The goal is a longitudinal speed of sound of 6.29 km/s for RuGe (CsCl type), give or take 0.05 km/s. The question is what share of Ge replaced by Al gets there. We use PET-OMAD-S calculations in UPET 0.3.1 to find out. Runs were possible at a fixed set of settings only. These were 0, 25, 50, 75 and 100 %.

A first calculation at 100 % gives 6.45 km/s.

With 75 %, the value is 6.30 km/s. This setting comes next because the first run, at one end of the range, gave a value that was too high. Only one side was left to try. That meets the target of 6.29 km/s, so the search is over.